# Locating the share of O replaced by S that yields a desired band gap for ZrHfN2O (Cm)

At which share of O replaced by S does the band gap of ZrHfN2O (Cm) reach 1.128 eV, within 0.030 eV? We answer this with PBEsol calculations in VASP 6.6.1. Calculations are available only at 0, 33.3, 66.7 and 100 %.

The first run, at 0 %, gives 1.745 eV. The opening run at the edge of the range produced a value that is too high. With one side excluded, the search continues at 66.7 %, which yields 1.109 eV. This lies within the tolerance, and the search ends after two runs. Linear interpolation places exactly 1.128 eV at roughly 64.7 %.